The task: find the biaxial strain in the (100) plane at which MoSbP (Cmc2_1) has a mean nearest-neighbour distance of 2.480 Å, within 0.001 Å. We calculate with PBEsol in VASP. We restrict the search to -2.4, -1.6, -0.8 and 0 %, since these are the only settings at which a run is possible.

We begin at −2.4 %, which gives 2.474 Å.

So far the result is too low. We know that stretching a crystal usually moves its atoms apart. This points us to −1.6 %, and the run there gives 2.480 Å.

That meets the target: at −1.6 % the value is 2.480 Å.